The question for Ga2SeS (P3m1) is which strain along [11-20] under uniaxial stress puts its band gap at 0.90 eV, allowing 0.01 eV either way. We find out with PBE+D3(BJ) calculations in GPAW. The settings available for the runs were -1, 0, +1 and +2 %, and no others.

We start at +2 %, which gives 0.81 eV.

Our first run used the outermost setting there is, and the value it gave is too low. That leaves just one side to explore, so we move on to +1 %, which yields 0.90 eV. That is close enough to the target of 0.90 eV, and the search stops after two runs.